Which share of Ga replaced by Al gives GaInSb2 (C222) a lattice parameter c of 6.347 Å, within 0.001 Å? Each run is a PET-OMAD-S calculation in UPET 0.3.1. Runs are limited to 0, 33.3, 66.7 and 100 %.

Starting at 0 %, the result is 6.354 Å. First run at an extreme setting: the value is too high. All remaining settings lie on one side of it. Next is 33.3 %, with a result of 6.350 Å.

The last two points put the target near 58 % on a straight line. Run at 66.7 %, the nearest available, gives 6.347 Å. This meets the target within the tolerance, and no further runs are needed.